# Matching a target transverse strain in TaNbO4 (Pmmm) by varying the strain along [010] under uniaxial stress

The question here is at which strain along [010] under uniaxial stress the transverse strain of TaNbO4 (Pmmm) reaches 0.350 %, within 0.070 %. We answer it with SevenNet-0 calculations in SevenNet 0.13.0. The calculations are restricted to the following settings: -2.4, -1.2, +1.2 and +2.4 %.

The initial setting is +1.2 %, and it gives -0.293 %.

With the value too low, the choice of the next setting follows from the fact that a crystal that is stretched in one direction usually shrinks across it. Accordingly, -2.4 % is tried next, and it yields 0.804 %.

Drawing a straight line through the two most recent points gives roughly -0.9 % for the target. The closest setting we can use is -1.2 %, and it yields 0.365 %.

Since this matches the target of 0.350 % within the tolerance, no further runs are needed.